For CuSn (NiAs type), the aim is a lattice parameter c of 5.376 Å, within 0.030 Å, and the share of Cu replaced by Ag needed for it is sought through calculations with r2SCAN in the unnamed plane-wave code. Runs could be performed at 0, 33.3, 66.7, 83.3 and 100 % and at no other settings.

To begin with, a run at 100 % gives 5.599 Å. With the first run placed at the extreme end of the range and its result too high, the search could only move in one direction. 83.3 % was therefore tried next, giving 5.529 Å. On a straight line through the two latest results, the target falls at about 47 %, and the run at 33.3 %, the nearest available setting, gives 5.191 Å. Drawing a straight line through the last two results puts the target near 61 %, so the next run is at 66.7 %, the closest setting available. It gives 5.377 Å. That result is within the tolerance, and no further runs were needed.